We want to find, among 9 films with (001) faces, one with an ionisation energy of 6.13 eV (within 0.10 eV). Each candidate is calculated in turn using PBEsol in CP2K.

The mean nearest-neighbour distance values below come from earlier calculations, one for each candidate.

```
candidate      crystal structure                     film  mean nearest-neighbour distance (Å)
PbS(001)               rock salt                   12.0 Å                               2.7834
LuScO3(001)                 C2/m                   17.6 Å                               2.1073
Sr3Zn2S5(001)                  –  15 Å, Zn at the surface                               2.6629
Hf3TiO8(001)                Immm                   10.0 Å                               1.9670
CdPbF4(001)                    –   8 Å, Cd at the surface                               2.2896
ZrGeO4(001)               I4_1/a                   10.5 Å                               1.8510
LaNbO4(001)               I4_1/a                    5.9 Å                               1.9467
BaSnPbO4(001)                  –  13 Å, Pb at the surface                               2.2592
TiO2(001)               I4_1/amd                    4.8 Å                               1.9192
```

In films with (001) faces, the mean nearest-neighbour distance and ionisation energy have tended to move in opposite directions in earlier results: a larger mean nearest-neighbour distance mostly means a lower ionisation energy. That guides the search. I started with PbS(001), whose ionisation energy comes out as 4.48 eV. Since the result is too low, I moved to a crystal with a smaller mean nearest-neighbour distance, namely BaSnPbO4(001) (2.2592 Å), which gives 4.80 eV. The value is below the target. A crystal with a smaller mean nearest-neighbour distance is needed, so I took ZrGeO4(001) (mean nearest-neighbour distance of 1.8510 Å), and it gives 7.57 eV. A linear estimate based on the last two results points to a mean nearest-neighbour distance of around 2.0632 Å. I took LuScO3(001), whose mean nearest-neighbour distance of 2.1073 Å is closest, and got 6.07 eV. This crystal matches the target within tolerance, which ends the search.